We seek the biaxial strain in the (100) plane at which YCrO3 (Pnma) has an in-plane stress of 3.064 GPa, to within 0.600 GPa, and we use PBE in VASP 6.6.1 to find it. The setting must come from the list -2, -1, +1 and +2 %, as these are the only values at which a run is possible.

At +2 %, the starting point, the calculation yields 5.388 GPa.
So far the value is too high. Given that more stretching needs more tensile stress, the search turns to +1 %, where the calculation yields 2.784 GPa.
With this value inside the tolerance, the search stops. It takes two runs in all.
To reach exactly 3.064 GPa, interpolation between the runs suggests about +1.11 %.